# Finding the share of Ta replaced by Zr that gives Ta2NbCN2 (Amm2) a set lattice parameter b

At which share of Ta replaced by Zr does Ta2NbCN2 (Amm2) reach a lattice parameter b of 9.1978 Å, within 0.0050 Å? PBEsol calculations in VASP answer this. The calculations can be run at 0, 8.33, 12.5 and 25 % and at no other setting.

Start at 8.33 %, which gives 9.1767 Å. This is too low. To find the direction, a second run at 25 % gives 9.2430 Å. A linear estimate puts the target at about 13.6 %, so 12.5 % is next and gives 9.1983 Å. This lies within the tolerance. Done after three runs.